**Dependence of the band gap of MnCl2 (R-3m) on biaxial strain in the (001) plane**

This section finds, by LDA calculations in GPAW 26.7.0, the biaxial strain in the (001) plane at which the band gap of MnCl2 (R-3m) comes within 0.010 eV of 1.484 eV. All structures had been relaxed with rev-vdW-DF2 before these calculations. Calculations are available only at -1.2, 0, +1.2 and +2.4 %.

At +2.4 %, the calculation yields 1.554 eV. Run 1 was placed at a boundary setting and returned a value above the target. All remaining candidates lie on one side of it. The next run, at 0 %, returned 1.418 eV. A straight line through the last two results puts the target near +1.2 %. At +1.2 %, the nearest setting available, the value is 1.489 eV. The deviation from the target 1.484 eV is within the tolerance, so the search stops here.